For Si2GeSn3N8 (Pm), the biaxial strain in the (100) plane is sought at which the band gap equals 1.22 eV within 0.01 eV. All runs use PBEsol in VASP 6.6.1. The data cover the settings -0.75, 0, +0.75 and +1.5 % and no others.

At 0 %, the starting point, the result is 1.20 eV. This is too low. A single run does not show which way to go, so a second run is made at +1.5 %. It gives 1.14 eV.

On a straight line through the previous two results the target falls at about -0.50 %. Running at -0.75 %, the nearest setting, gives 1.22 eV. Here the result is close enough to 1.22 eV to fall within the tolerance, which ends the search.